We sought the biaxial strain in the (001) plane at which the phonon-limited hole mobility at 300 K in the strained plane of CsAu (CsCl type) reached 367.1 cm²/(V s) to within 4.0 cm²/(V s), using PBEsol calculations in Quantum ESPRESSO 7.5. The mobility also draws on other calculations: HSE06 bands from VASP, and GGA electron–phonon couplings from Quantum ESPRESSO. Only the settings -1, -0.5, 0, +0.5 and +1 % were accessible to the calculations.

At 0 %, the first result was 386.0 cm²/(V s).
The result exceeded the target. To find the direction, a second run followed at +0.5 %, which gave 367.7 cm²/(V s).
The value was within the tolerance, which ended the search.